Of 10 films with (010) faces, which reaches an ionisation energy of 5.888 eV (tolerance 0.100 eV)? Each candidate is calculated in turn with r2SCAN in VASP.

Known band gap per candidate, taken from previous calculations:

\begin{tabular}{lrrr}
\hline
candidate & crystal structure & film & band gap (eV) \\
\hline
Si2SnN4(010) & P2\_1/m & 4.6 Å & 0.25 \\
InI(010) & Cmcm & 12.4 Å & 1.87 \\
ZrHfSe4(010) & P2\_1/m & 4.0 Å & 1.85 \\
MgCd2Te2Se(010) & Cm & 4.5 Å & 2.71 \\
Ti2N2O(010) & Cc & 10.2 Å & 1.93 \\
TiO2(010) & Pbca & 9.2 Å & 2.99 \\
Ca2GeSn(010) & Amm2 & 4.6 Å & 0.19 \\
Zr2HfTiO8(010) & Cmmm & 6.8 Å & 3.87 \\
AlGa4As5(010) & Cm & 8.1 Å & 1.34 \\
HfGeN2O(010) & Cc & 12.3 Å & 2.34 \\
\hline
\end{tabular}

Guide for the search: in films with (010) faces, earlier results pair a larger band gap mostly with a higher ionisation energy.

First candidate: TiO2(010), with an ionisation energy of 8.246 eV. The result is too high. The next candidate is ZrHfSe4(010), with a smaller band gap of 1.85 eV. It gives 6.242 eV. Since the value is above the target, Si2SnN4(010) follows, with its smaller band gap of 0.25 eV. It gives 5.878 eV. The target was 5.888 eV, and this crystal meets it. Search stopped after three runs.